Finding the strain along [0001] under uniaxial stress that gives SiO2 (P3_121) a desired minimum direct gap

At which strain along [0001] under uniaxial stress does the minimum direct gap of SiO2 (P3_121) come to 5.979 eV, within 0.005 eV? We settle this by calculations with PBEsol in VASP. Calculations are available only at the following settings: 0, +1.2, +2.4 and +3.6 %.

We begin at 0 % and obtain 5.991 eV.

Starting at the limit of the range, the first run gave too high a value. The remaining settings all lie on one side of it. Of these, +2.4 % comes next. Its run gives 5.932 eV.

The target lies between the results at 0 % and +2.4 %, so we try +1.2 %, which lies between them. It gives 5.966 eV.

Between 0 % and +1.2 % the result passes through 5.979 eV, but no available setting lies close enough to it. The best we can offer is 0 %, which gives 5.991 eV. If the results change linearly between the two settings, the target would be met at about +0.6 %.